We search 9 crystals of space group P-31m that contain carbon for one with a lattice parameter a of 5.211 Å to within 0.030 Å, running r2SCAN calculations in the unnamed code one candidate at a time. Here are the candidates together with their known mean atomic mass.

```
candidate	mean atomic mass (u)
Nb6CN2	66.38
Ta2C	124.64
Nb2C	65.94
W2C	126.56
Mn2FeP6C6	28.24
Mn2FeC6N6	21.46
Ta6CN2	125.08
Mo2C	67.97
V6CN2	38.41
```

Among crystals of space group P-31m that contain carbon, a higher mean atomic mass has mostly gone with a smaller lattice parameter a in earlier results, which helps us decide what to try.

1. For Nb2C, the first candidate, we obtain 5.432 Å.
2. That is too high, so the next candidate should have a higher mean atomic mass: Mo2C, with 67.97 u. It gives 5.217 Å.

That meets the target of 5.211 Å, and this crystal is the one we were after.